The question is which biaxial strain in the (11-20) plane brings the mean nearest-neighbour distance of InCo3SnS2 (R-3m) to 2.3249 Å, within 0.0010 Å. Runs with rev-vdW-DF2 in CP2K 2026.2 are used to find it. Runs could be carried out at -1.5, 0, +1.5 and +3 % and at no other setting.

A first calculation is made at 0 %. It yields 2.3199 Å. It is known that stretching a crystal usually moves its atoms apart. With the current value too low, this fixes the side on which the next setting lies. The run at +1.5 % gave 2.3245 Å. With this result, the target of 2.3249 Å is met within the tolerance. The search is complete.